For TiSnPb2O6 (P4mm), the strain along [100] under uniaxial stress that gives a band gap of 2.17 eV within 0.01 eV is determined with PBE, using GPAW 26.7.0. Structural relaxation had been carried out separately, with PBEsol, prior to these calculations. No settings other than -3, -2, -1 and 0 % can be used for runs.

The search is started at -1 %, where 2.24 eV is obtained.

This is too high, and one run does not show which way to go, so a second run is made at 0 %. It gives 2.26 eV.

The last step went the wrong way, so -3 %, on the other side, is run next. It gives 2.17 eV.

The result is close enough to 2.17 eV, so the search is ended. In total, three runs were made.